We want to find the share of In replaced by Al at which GaIn2Se2S (Cm) has a lattice parameter c of 9.3230 Å, give or take 0.0100 Å. The runs use PET-OMat-S+D3(BJ) in UPET 0.3.1. The settings available for a run are 0, 25, 50, 75 and 100 %, and nothing in between.

At 100 %, the first calculation comes out at 9.0373 Å. With the first run at the end of the range already too low, every remaining candidate lies on one side. The workflow picks 75 % and obtains 9.1519 Å. The last step went the right way but not far enough, so we go further, to 50 %. It gives 9.2074 Å.

We are getting closer but are not there yet, so we continue to 25 % and obtain 9.2611 Å. Still short of the target after a step in the right direction. At 0 %, further along, the value is 9.3249 Å. This is within the tolerance of the target, so the search stops here. Interpolated between runs, the setting for exactly 9.3230 Å comes to about 0.7 %.